To identify which of 9 crystals of space group F-43m that contain oxygen has a shear modulus of 71 GPa within 1 GPa, we calculate the candidates one at a time with MACE-MPA-0 in MACE.

Earlier calculations provide the formation energy for every candidate, as the following table shows.

```
candidate	formation energy (eV/atom)
Mg4SiGeO8	-2.69
Al4GaCuO8	-2.61
Mg4SiSnO8	-2.62
Zn4TeO7	-1.36
SiCO4	-1.84
BaSrZrRuO6	-2.65
MgZnIn4O8	-1.85
Mg4SiPbO8	-2.44
BaSrTiRuO6	-2.59
```

The choice follows a trend from earlier results for crystals of space group F-43m that contain oxygen: those with a higher formation energy mostly show a lower shear modulus. Starting with Mg4SiSnO8, we find a shear modulus of 81 GPa. To bring the value down, we select Mg4SiPbO8, whose formation energy of -2.44 eV/atom is higher, and obtain 72 GPa. This crystal therefore matches the target of 71 GPa, and the search stops after two runs.